The task: among 11 films that contain gallium, find one with a surface energy of 0.894 J/m², within 0.060 J/m². Each candidate is calculated in turn with PBEsol in Quantum ESPRESSO.

We start from earlier calculations. They give the following mean nearest-neighbour distance for the candidates.

| candidate | crystal structure | film | mean nearest-neighbour distance (Å) |
|---|---|---|---|
| LiGaO2(001) | I4_1/amd | 10.7 Å | 1.97 |
| GaInSbN(11-20) | R3m | 7.8 Å | 2.14 |
| GaInSbAs(11-20) | R3m | 6.5 Å | 2.54 |
| AlGa4As5(11-20) | R3m | 4.0 Å | 2.40 |
| AlGaInN3(100) | C2/m | 22.5 Å | 2.06 |
| Ga3AsP2(100) | Imm2 | 7.8 Å | 2.35 |
| AlGa4Sb5(11-20) | R3m | 4.3 Å | 2.61 |
| ZnGa4Ni(100) | C2/m | 13.3 Å | 2.41 |
| AlGa5N6(10-10) | P31m | 9.5 Å | 1.89 |
| AlGaPN(010) | Cm | 8.7 Å | 2.00 |
| GaInN2(11-20) | P3m1 | 10.1 Å | 1.96 |

For films that contain gallium, earlier results help. When the mean nearest-neighbour distance is larger, the surface energy is mostly lower. The choice follows this trend.

1. For AlGaInN3(100), the first candidate, the calculation gives 2.167 J/m².
2. Too high. We move to a larger mean nearest-neighbour distance and pick AlGa4Sb5(11-20) (2.61 Å). The result is 0.473 J/m².
3. Draw a straight line through the last two results. It reaches the target near a mean nearest-neighbour distance of 2.47 Å. The closest remaining candidate is ZnGa4Ni(100) (2.41 Å), which gives 0.936 J/m².

That is close enough to 0.894 J/m². The search ends after three runs.